The biaxial strain in the (100) plane at which Mo4SeS7 (Cm) attains a given band gap

To determine the biaxial strain in the (100) plane at which Mo4SeS7 (Cm) attains a band gap of 0.848 eV, within 0.008 eV, a series of LDA calculations was carried out in CP2K. Before the calculations, the structures were relaxed with r2SCAN+D3(BJ). Only the settings -1.6, -0.8, 0, +0.8 and +1.6 % can be examined, as the runs are restricted to these values.

A first run at 0 % produces 0.829 eV. The result lies below the target. To find out which way to go, a further run at -0.8 % was performed, which gives 0.850 eV. This is close enough to the target of 0.848 eV, and the search ended after two runs. An interpolation between the calculated points places an exact value of 0.848 eV near -0.724 %.